At which strain along [11-20] under uniaxial stress does AlGa2InSb4 (R3m) have a volume per atom of 31.18 Å³, within 0.02 Å³? This is determined with MACE-MPA-0 calculations in MACE 0.3.16. Runs are possible only at -3, -2, -1 and 0 %.

Run 1 is at -2 %: 31.04 Å³. Stretching a crystal usually gives it more volume. As the value is too low, 0 % is the next setting to try. It gives 31.33 Å³. From a straight line through the last two points, the target lies near -1.0 %. At -1 %, the nearest setting, the result is 31.19 Å³. The target is met within the tolerance, which ends the search.